Question: at which strain along [001] under uniaxial stress does the density of GaAs (zinc blende) reach 5.25 g/cm³, within 0.01 g/cm³? Calculations with Tersoff in LAMMPS answer it. Runs are available only at 0, +1.5, +3 and +4.5 %.

At 0 %, the first run gives 5.32 g/cm³.

So far the value is too high. The search moves to +3 % because stretching a crystal usually lowers its density. Result: 5.25 g/cm³.

This meets the target of 5.25 g/cm³. No further runs.